**The mean nearest-neighbour distance across crystals that contain cadmium: a search for one value**

Which of 11 crystals that contain cadmium has a mean nearest-neighbour distance of 2.06 Å, within 0.04 Å? We calculate the mean nearest-neighbour distance with PBE in CP2K, one candidate at a time.

We already know the mean atomic mass of every candidate, as the table shows.

| candidate | mean atomic mass (u) |
|---|---|
| Cd7Ge (P4/mmm) | 107 |
| Zn2CdS3 (P6_3mc) | 57 |
| CdSn5O6 (Cm) | 67 |
| CdPbTe2 (P3m1) | 144 |
| MgZn2Cd3O6 (C2) | 49 |
| Li2CdSiO4 (C2/m) | 27 |
| CdCu2 (I4/mmm) | 80 |
| CdHgTeSe (I-4m2) | 130 |
| CdPbTeSe (P3m1) | 132 |
| Cd3Te2S (I-4m2) | 104 |
| CdGeH3F3 (Pmmm) | 31 |

Among crystals that contain cadmium, a higher mean atomic mass mostly goes with a larger mean nearest-neighbour distance, according to earlier results. This guides our next pick.

1. For Li2CdSiO4, our first candidate, the mean nearest-neighbour distance is 1.92 Å.
2. The value is too low. Next comes CdGeH3F3, whose mean atomic mass of 31 u is higher, and it gives 1.84 Å.
3. Against the rule of thumb, CdGeH3F3 leaves us further from the target, which shows the limits of the mean atomic mass as a guide. Since the value lies below the target, we move to a higher mean atomic mass and take MgZn2Cd3O6, at 49 u. It yields 2.07 Å.

That value matches the target, 2.06 Å, and the search ends after three runs.